## Selecting from crystals that contain tellurium by band gap

Which of the 10 crystals that contain tellurium reaches a band gap of 0.9 eV, within 0.1 eV, follows from calculations with HSE06+D3(BJ) in VASP, run for one candidate at a time. Before these calculations, a relaxation with r2SCAN fixed the crystal structures. The candidates and their known mean atomic masses are as follows.

```json
[
  {"candidate": "ZnCd2Te3", "structure": "Pm", "mean atomic mass (u)": 112},
  {"candidate": "Mg4TeSeS2", "structure": "P3m1", "mean atomic mass (u)": 46},
  {"candidate": "ZnHgTeSe", "structure": "P3m1", "mean atomic mass (u)": 118},
  {"candidate": "ZnCd4HgTe6", "structure": "Pm", "mean atomic mass (u)": 123},
  {"candidate": "Cd4TeSeS2", "structure": "P3m1", "mean atomic mass (u)": 90},
  {"candidate": "Cd2HgTe3", "structure": "Pm", "mean atomic mass (u)": 135},
  {"candidate": "Mg5TeSeS3", "structure": "Imm2", "mean atomic mass (u)": 42},
  {"candidate": "Zn2Cd2TeSe2S", "structure": "Pmm2", "mean atomic mass (u)": 84},
  {"candidate": "Zn4TeSeS2", "structure": "P3m1", "mean atomic mass (u)": 67},
  {"candidate": "Zn4TeSe2S", "structure": "Pmm2", "mean atomic mass (u)": 72}
]
```

The search relies on a trend from earlier results for crystals that contain tellurium: where the mean atomic mass is higher, the band gap is mostly smaller. The first result, for ZnCd2Te3, is 1.6 eV. Too high. A candidate with a higher mean atomic mass follows, namely Cd2HgTe3 at 135 u, and yields 0.9 eV. This crystal meets the target of 0.9 eV, so no further candidate follows.